The question was which of 10 films with (010) faces that contain oxygen has an electron affinity of 3.32 eV, within 0.10 eV. The electron affinity was calculated with PBE0@PBE in GPAW, for one candidate at a time. Before these calculations, the structures were relaxed with r2SCAN.

From earlier calculations, the following values of band gap are available for the candidates:

```
candidate       crystal structure    film  band gap (eV)
Nb2O5(010)                   Pmmn  19.3 Å            3.9
KClO3(010)                 P2_1/m   8.4 Å            7.5
SnSiO4(010)                  Cmmm   9.7 Å            3.9
Ta2O5(010)                   Cmmm  13.0 Å            3.5
NaNO2(010)                   Imm2   8.1 Å            4.5
Al2SiGeO7(010)                 Cm  11.8 Å            5.6
Y2O3(010)                    Pccn   6.1 Å            5.1
In2O3(010)                   Pbcn   5.5 Å            2.7
Li5AlO4(010)                 Pmmn   6.4 Å            5.3
LaTaO4(010)                  P2/c  17.0 Å            6.7
```

The candidates were chosen with the help of earlier results for films with (010) faces that contain oxygen, in which a larger band gap mostly goes together with a smaller electron affinity.

The first calculation was done for Y2O3(010) and gave an electron affinity of 2.25 eV. Too low, so the search moved to a smaller band gap, choosing Nb2O5(010) at 3.9 eV. It gave 3.51 eV. The result exceeded the target, and NaNO2(010), whose band gap was 4.5 eV, was chosen for its larger band gap. It gave 3.35 eV. The tolerance is met, so this is the crystal that was being looked for.